### Finding the thickness of a hydrogen-capped film with (110) faces that gives C (diamond) a chosen electron affinity

The question was at which thickness of a hydrogen-capped film with (110) faces the electron affinity of C (diamond) reached 1.088 eV, within 0.005 eV. We answered it with PBEsol calculations in Quantum ESPRESSO 7.5. Before these calculations, the structures were relaxed with PBE. The answer had to come from runs at 3.8, 6.3, 8.8 and 11.4 Å. Those were the only settings allowed.

The first run was at 8.8 Å. It gave 1.002 eV.

The value lay below the target. One run could not tell us which way to move. At 6.3 Å, we got 1.031 eV.

Still short of the target, but in the right direction. We continued to 3.8 Å, which gave 1.086 eV.

The result was close enough to the target of 1.088 eV. The search ended after three runs.